Which of 12 crystals of four elements has a formation energy of -2.185 eV/atom, within 0.100 eV/atom? To answer this, PW91 calculations are run in SIESTA on one candidate after another. Earlier calculations provide the volume per atom of each candidate, and the table below summarises them.

```
candidate           volume per atom (Å³)
ZnInTlO4 (R3m)                    14.306
Ti3Ir3Si2Ge (P-6)                 15.050
Sr2HfTiO6 (I4/m)                  13.097
CdHgTeS (P3m1)                    31.403
NiPd2PtSi4 (Pm)                   14.624
AlIn2SbP2 (I-4m2)                 27.482
Ba2LiAgF6 (Fm-3m)                 15.063
BaPb3S2O10 (Cm)                   17.142
BaAl2SnO6 (P4/mmm)                11.209
Sr3Zn6Sb5As (P31m)                27.173
BaSrZr2O6 (Fm-3m)                 14.804
Ti2Pb2SO5 (Amm2)                  15.864
```

For crystals of four elements, it is known from earlier results that the volume per atom and the formation energy mostly rise together: those with a larger volume per atom tend to have a higher formation energy. This served as a guide in choosing.

The search begins with Sr3Zn6Sb5As, for which the calculation gives -0.502 eV/atom.

This is too high, so a crystal with a smaller volume per atom is tried next: BaPb3S2O10, whose volume per atom is 17.142 Å³. It gives -1.580 eV/atom.

By a linear estimate from the last two runs, the target lies at a volume per atom of about 11.512 Å³. The calculation for the nearest remaining candidate, BaAl2SnO6 with 11.209 Å³, gives -2.303 eV/atom.

A straight line through the last two results puts the target at a volume per atom of about 12.177 Å³. Of the remaining candidates, Sr2HfTiO6 comes nearest, with 13.097 Å³, and it gives -3.404 eV/atom.

Against the rule of thumb, Sr2HfTiO6 lies further from the target than the previous candidate. Evidently the volume per atom is not all that counts, and further candidates are considered. Since the result lies below the target, the next candidate should have a larger volume per atom. This is Ti2Pb2SO5, with 15.864 Å³, and its calculation gives -2.189 eV/atom.

This crystal therefore meets the target of -2.185 eV/atom, and no further candidates need to be examined.